For Si5Ge3 (P-43m), the pressure is varied until the lattice parameter a is within 0.0020 Å of 5.4887 Å. The runs use r2SCAN in the unnamed code. Results can be obtained for 0, 0.5, 1, 1.5 and 2 GPa, and for no setting in between or beyond.

The first run, at 0 GPa, gives 5.5190 Å. The next run uses 1 GPa and gives 5.4986 Å. It was chosen because the value so far is too high and pressure usually shortens the lattice parameters.

A linear estimate based on the last two runs gives roughly 1.49 GPa. The next run uses 1.5 GPa, nearest to that, and yields 5.4888 Å. This run is within the tolerance. No further settings are tried.